**On the dependence of the mean nearest-neighbour distance of FeNi (WC type) on thickness of a film with (11-20) faces**

This section determines the thickness of a film with (11-20) faces at which FeNi (WC type) attains a mean nearest-neighbour distance of 2.4280 Å, within 0.0020 Å, using PBE calculations carried out in SIESTA. Calculations are available at 3.7, 4.9, 6.2 and 7.4 Å and at no other settings.

The first run, at 7.4 Å, gives 2.4425 Å. The first run was placed at one end of the range of settings, and its result came out too high. Only settings on one side are left to try, so the search moves to 6.2 Å, which gives 2.4415 Å. The last step went in the right direction but not far enough, so the next run goes further, to 4.9 Å. It gives 2.4293 Å. The run at 4.9 Å gives 2.4293 Å, which meets the target. In all, three runs were needed.